The question was at which strain along [100] under uniaxial stress the uniaxial stress of Sr2SnS4 (Ama2) would reach −0.8 GPa, within 0.1 GPa, and we answered it with r2SCAN calculations in VASP. Only the settings -2, -1, +1 and +2 % are admissible for the calculations.

To begin with we ran at +2 %, and the result was 0.7 GPa. Since more stretching needs more tensile stress, and our value was too high, we went to +1 % next. It came out at 0.4 GPa. From the last two runs, a linear estimate gave about −3.0 %. We could not run exactly there, so we took −2 % and got −0.8 GPa. This result was close enough to the target of −0.8 GPa, and the search ended after three runs.